## Cs3BrCl2 (P-6m2) with the strain along [0001] under uniaxial stress varied to match a required band gap

For Cs3BrCl2 (P-6m2), the question was which strain along [0001] under uniaxial stress would bring the band gap to 4.91 eV, within 0.01 eV. Runs with rSCAN in Quantum ESPRESSO 7.5 were made to settle it. All crystal structures had been relaxed beforehand with PBEsol. Runs could be carried out only at -0.8, 0, +0.8 and +1.6 %, so the search was restricted to these settings.

We began at 0 % and obtained 4.98 eV. The value was too high. Since one run could not tell us the direction, we tried +1.6 % next and obtained 4.91 eV. This fell within the tolerance, so the search was complete after two runs.